## Reaching a target maximum atomic spin moment in FeW (Cmmm) by adjusting the strain along [001] under uniaxial stress

We seek the strain along [001] under uniaxial stress at which FeW (Cmmm) has a maximum atomic spin moment of 1.963 μB, to within 0.008 μB. The answer comes from PBEsol calculations run in VASP 6.6.1. Calculations are available only at -2, -1, 0, +1 and +2 %.

Starting at 0 %, the calculation returns 1.895 μB. This value is too low. One run does not show which way to move, so a second run is made at -2 %. It gives 1.808 μB. Fitting a straight line through the last two runs suggests about +1.6 %. At +2 %, the nearest available setting, the value is 1.968 μB. This lies within the tolerance of the target, and the search ends.

For reference, the runs are listed below. The order follows the sequence of the calculations.

| strain (%) | max. spin moment of an atom (μB) |
|---|---|
| 0 | 1.895 |
| -2 | 1.808 |
| 2 | 1.968 |